The aim is to find the share of Si replaced by Ge at which the lattice parameter b of CoNi2Si6 (Immm) reaches 5.4164 Å, within 0.0020 Å. Calculations with PET-OMat-S in UPET are used to answer this. Only the settings 0, 4.17, 8.33 and 16.67 % were available for the runs.

Starting from 8.33 %, the first result is 5.4266 Å.

The result exceeds the target, and one run is not enough to tell which way to go. At 4.17 %, the second run yields 5.4158 Å.

The value of 5.4158 Å at 4.17 % satisfies the target of 5.4164 Å, and the search is complete after two runs.